One at a time, candidates from 12 crystals that contain magnesium are calculated with mBJ in VASP 6.6.1 until one shows an effective hole mass of 2.08 mₑ, within 0.07 mₑ. All structures used here had first been relaxed with PBEsol.

The table below lists the band gap of each candidate, taken from calculations made earlier.

| candidate | band gap (eV) |
|---|---|
| Lu4MgHgS8 (F-43m) | 2.08 |
| Mg4ZnSnO6 (P2/m) | 1.30 |
| MgZnPbS3 (P3m1) | 1.59 |
| Mg3ZnSO3 (Amm2) | 3.02 |
| Mg3ZnS3O (Amm2) | 3.74 |
| MgNiO2 (R-3m) | 4.92 |
| MgWO4 (P2/c) | 4.38 |
| MgSe2O5 (C2/c) | 4.28 |
| Mg6SbPN2 (P4/mmm) | 1.88 |
| Mg8GeSn3 (Pm-3m) | 0.32 |
| MgBeSe2 (P3m1) | 3.82 |
| MgZn2SeS2 (P3m1) | 3.29 |

Since earlier results for crystals that contain magnesium mostly pair a larger band gap with a larger effective hole mass, the candidates are chosen accordingly.

For MgWO4, the first candidate, the calculated effective hole mass is 3.06 mₑ.

The value exceeds the target, so the search moves to a smaller band gap, taking MgZn2SeS2 (3.29 eV). Its result is 0.52 mₑ.

A straight line through the last two results puts the target at a band gap of about 3.96 eV. Among the crystals left, MgBeSe2 comes nearest, with 3.82 eV, and it gives 0.71 mₑ.

The value falls short of the target, so the search moves to a larger band gap, taking MgSe2O5 (4.28 eV). Its result is 2.06 mₑ.

With this result the search is complete after four runs, and this crystal is the one sought.